Calculations with LDA in Elk 10.4.9 were used to find the pressure that brings the band gap of MoSe2 (P6_3/mmc) to 0.62 eV within 0.01 eV. All crystal structures were relaxed beforehand with r2SCAN+D3(BJ). Within this data set, the setting takes the values 0, 1, 2 and 3 GPa only.

The first run, at 2 GPa, gives 0.67 eV.
Too high. With only one run, the direction is unknown, so 1 GPa was tried next. The result is 0.73 eV.
Drawing a straight line through the last two points places the target at about 2.8 GPa. The run at 3 GPa, the nearest available setting, gives 0.62 eV.
This is within the tolerance, and the search ends after three runs.